My question here is which of 11 crystals that contain zinc reaches a band gap of 2.30 eV, with a tolerance of 0.07 eV. I answered it by calculating candidates one after another with LDA in CP2K. Before these calculations, I relaxed the structures with a different method, r2SCAN. For each candidate the mean atomic mass is already known. It is listed in the following table.

\begin{tabular}{lrr}
\hline
candidate & structure & mean atomic mass (u) \\
\hline
Zn2Cd2HgS5 & R3m & 71.65 \\
ZnAs & Pbca & 70.15 \\
MgZnO2 & I4\_1/amd & 30.42 \\
ZnCdO2 & I4\_1/amd & 52.45 \\
ScZnInO4 & R3m & 41.31 \\
MgZn4CdO6 & Cm & 41.19 \\
Zr2Zn4SiGeN8 & P1 & 41.05 \\
ZnAsS & Pnma & 57.45 \\
Zn3P2 & Pn-3m & 51.62 \\
Mg2ZnCdS4 & P4/mmm & 44.33 \\
MgZnO2 & P3m1 & 30.42 \\
\hline
\end{tabular}

My choice is guided by earlier results for crystals that contain zinc, in which those with a higher mean atomic mass mostly show a smaller band gap.

1. I began with ZnAs, for which the band gap comes out as 0.18 eV.
2. Too low. The next choice is therefore Zr2Zn4SiGeN8, with a lower mean atomic mass of 41.05 u. Its result is 2.31 eV.

This crystal is the one sought, and two runs were enough to find it.